At which strain along [1-100] under uniaxial stress does the uniaxial stress of InAs (wurtzite) reach 1.375 GPa, within 0.100 GPa? We answer this with PBE calculations in SIESTA. Calculations are available only at -2, -1, +1 and +2 %.

We start at +1 % and obtain 0.625 GPa. The value obtained so far is too low. It is known that more stretching needs more tensile stress, so the search moves to +2 % and obtains 1.305 GPa. This value falls inside the tolerance, which concludes the search.